Question: at which share of Ga replaced by Al does the mean nearest-neighbour distance of YGa2InO6 (R3) reach 2.0509 Å, within 0.0030 Å? We answer this with SevenNet-l3i5+D3(BJ) calculations in SevenNet 0.13.0. Only the settings 0, 25, 50, 75 and 100 % are available for runs.

The search begins at 75 %, with a result of 1.9951 Å.

We are below the target. With one point the direction is unclear, so the next run is at 25 %. It yields 2.0289 Å.

We moved in the right direction but fell short. So we go on to 0 %. The result is 2.0505 Å.

This matches 2.0509 Å within the tolerance. No further runs are needed.